What shear strain between [001] and [110] gives GeO2 (rutile) the mean nearest-neighbour distance we are after

You wanted to know what shear strain between [001] and [110] brings the mean nearest-neighbour distance of GeO2 (rutile) to 1.876 Å, give or take 0.001 Å. I ran PBEsol calculations in GPAW to find out. The calculations can only be run at 0, +2.25, +4.5 and +6.75 %.

At 0 %, the starting point, the result was 1.890 Å. The first run used a setting at one end of the range, and its result was too high. That leaves only the settings on one side, so I tried +2.25 % next, which gave 1.883 Å. A linear estimate from the last two points puts the target at roughly +4.5 %, so the next run was at +4.5 %, the closest available setting, giving 1.876 Å. That falls within the tolerance, so no further runs were needed.